### Which of the crystals that contain aluminium has the wanted Debye temperature

Here are 12 crystals that contain aluminium. We want one whose Debye temperature comes to 408.6 K, within 20.0 K. Candidates are calculated one after another with PBE in VASP.

Before any calculation, the mean atomic mass of every candidate is at hand:

| candidate | structure | mean atomic mass (u) |
|---|---|---|
| Al2SbAs | P3m1 | 62.7 |
| HfAl2SnO6 | P4/mmm | 44.7 |
| InAlSb2 | P3m1 | 96.3 |
| Al3GaIn2As6 | P3m1 | 69.2 |
| AlGaPN | P222_1 | 35.4 |
| ScAlO3 | cubic perovskite | 24.0 |
| AlGaAu | half-Heusler | 97.9 |
| Al3InSbAs2P | Pmm2 | 62.3 |
| TiAlCu2 | P4/mmm | 50.5 |
| TiNbAl5Co | P4/mmm | 41.8 |
| AlAuSe2 | P6_3/mmc | 95.5 |
| Al2Ga2Sb3As | Pm | 79.2 |

In earlier results for crystals that contain aluminium, those with a higher mean atomic mass mostly had a lower Debye temperature. This rule shapes which candidate comes next.

The search opens with Al2Ga2Sb3As. Its Debye temperature is 279.6 K. This is below the target. A candidate with a lower mean atomic mass should help, and Al2SbAs has one, at 62.7 u. Its result is 318.2 K. The last two results define a straight line. It reaches the target at a mean atomic mass of roughly 24.1 u. ScAlO3, at 24.0 u, is the nearest candidate left, and it gives 872.0 K. This is above the target. A candidate with a higher mean atomic mass should help, and TiAlCu2 has one, at 50.5 u. Its result is 396.8 K. This crystal matches 408.6 K closely enough. The search is over.